In this example we search 14 crystals of three elements for one with a maximum zone-centre phonon frequency without LO shift of 251.0 cm⁻¹, within 20.0 cm⁻¹. Each candidate's maximum zone-centre phonon frequency without LO shift is calculated in turn with PET-OMAD-S in UPET. Here is the bulk modulus of each candidate, as found in earlier calculations.

\begin{tabular}{lr}
\hline
candidate & bulk modulus (GPa) \\
\hline
ZrCdO3 (R-3) & 145 \\
YSc2N3 (Immm) & 188 \\
Ga2BP3 (Cc) & 100 \\
LaSb2As3 (P-6m2) & 64 \\
NbAl2Ru3 (P-3m1) & 218 \\
Ga7Sb6As (R3m) & 50 \\
Ca2CdPd2 (Immm) & 65 \\
KNaTe (P4/nmm) & 16 \\
TaMo3N4 (C2/m) & 334 \\
Ta5W4Mo (P4/mmm) & 229 \\
Hf2TaC3 (C2/m) & 257 \\
Ti2CuAg (P4/mmm) & 121 \\
ScAlBi2 (R-3m) & 57 \\
HfTa3Si4 (Pm) & 176 \\
\hline
\end{tabular}

Among crystals of three elements, a higher bulk modulus has mostly gone with a higher maximum zone-centre phonon frequency without LO shift in earlier results, and this helps us decide what to try next.

First, YSc2N3: the calculation gives 552.2 cm⁻¹.

Too high. Following the rule of thumb, we move to a lower bulk modulus and try Ga7Sb6As (50 GPa), which gives 243.1 cm⁻¹.

This lies within the tolerance, so we have found our crystal after two runs.